We search 13 crystals that contain indium for one with a maximum zone-centre phonon frequency without LO shift of 480.3 cm⁻¹, within 20.0 cm⁻¹, and calculate each candidate in turn with LDA in CP2K 2026.2. Earlier calculations give the mean nearest-neighbour distance for every candidate, as the following table shows.

| candidate | mean nearest-neighbour distance (Å) |
|---|---|
| In2AsP (P3m1) | 2.5551 |
| GaIn2P3 (I-4m2) | 2.4441 |
| AlInSbAs (R3m) | 2.5324 |
| In2IBr (Amm2) | 3.0623 |
| YInN2 (P4/mmm) | 2.3665 |
| GaInSeS (P6_3mc) | 2.4765 |
| In2SbN (P3m1) | 2.3286 |
| GaInO3 (P6_3/mmc) | 1.9812 |
| GaInS2 (R3m) | 2.4137 |
| Al2InN3 (Immm) | 2.0300 |
| Y2InN3 (P-3m1) | 2.3713 |
| AgInTe2 (P-42_1m) | 2.8304 |
| InTlSe3 (R3m) | 2.7345 |

Among crystals that contain indium, a larger mean nearest-neighbour distance mostly goes with a lower maximum zone-centre phonon frequency without LO shift, according to earlier results. This guides which candidate we try.

We begin with GaInSeS and obtain a maximum zone-centre phonon frequency without LO shift of 306.3 cm⁻¹. Too low, so we pick In2SbN, with a smaller mean nearest-neighbour distance of 2.3286 Å, and get 472.7 cm⁻¹. In2SbN meets the target with 472.7 cm⁻¹, after two runs.